At which pressure does the density of Ni3Cu3Sn2 (R3m) reach 10.3 g/cm³, within 0.1 g/cm³? This question is answered by calculations with PET-OMat-S in UPET. The setup permits calculations at 0, 5, 10 and 20 GPa, and no other values can be chosen.

We begin at 0 GPa and obtain 9.2 g/cm³.

It is known that pressure raises the density. With the present value too low, the search therefore continues with 10 GPa, and the result is 9.8 g/cm³.

The last two runs suggest, by a linear estimate, a setting of about 18.3 GPa. The closest one available is 20 GPa, and it yields 10.3 g/cm³.

This agrees with the target of 10.3 g/cm³ within the tolerance, which concludes the search after three runs.

For reference, the following table summarises every run in the sequence in which it was performed.

```
pressure (GPa)  density (g/cm³)
0                           9.2
10                          9.8
20                         10.3
```